Among 11 crystals of space group I-4m2, I looked for one with a band gap of 2.35 eV within 0.09 eV, calculating the band gap with PBEsol in FLEUR for one candidate at a time. Before these calculations, I had relaxed all structures with r2SCAN.

The mean atomic mass of each candidate is already known and is listed in the table below.

| candidate | mean atomic mass (u) |
|---|---|
| YScIn2N4 | 52 |
| AlIn2AsP2 | 66 |
| Zr2Hf2CN2 | 83 |
| Al3As2P | 44 |
| Al3AsP2 | 36 |
| TiSnO4 | 38 |
| SnBiSbTe4 | 137 |
| HfTiO4 | 48 |
| Zr4CN2 | 58 |
| TiGeO4 | 31 |
| SrCuAuGe2 | 99 |

Among crystals of space group I-4m2, a higher mean atomic mass has in earlier calculations mostly gone together with a smaller band gap, and I relied on this to choose the next candidate.

I started the search with Zr4CN2, whose band gap came out as 0.00 eV. With the result too low, I selected Al3AsP2, which has a lower mean atomic mass of 36 u. It yielded 1.37 eV. This is too low, so I turned to a crystal with a lower mean atomic mass: TiGeO4, whose mean atomic mass is 31 u. It gave 2.42 eV. The crystal thus meets the criterion, and the search was complete after three runs.